The target is a density of 4.63 g/cm³ for Si3GeSnC3 (P3m1), within 0.01 g/cm³. We calculate with rev-vdW-DF2 in VASP to locate the biaxial strain in the (0001) plane that gives it. Runs are available at -1, 0, +1 and +2 % and at no other setting.

At +1 %, the first calculation yields 4.46 g/cm³.

It is known that stretching a crystal usually lowers its density. As the present result is too low, the search continues with 0 % and finds 4.54 g/cm³.

The last two runs define a straight line that hits the target at about -1.1 %. We calculate at the nearest available setting, -1 %, which gives 4.62 g/cm³.

This is within the tolerance, so the search ends.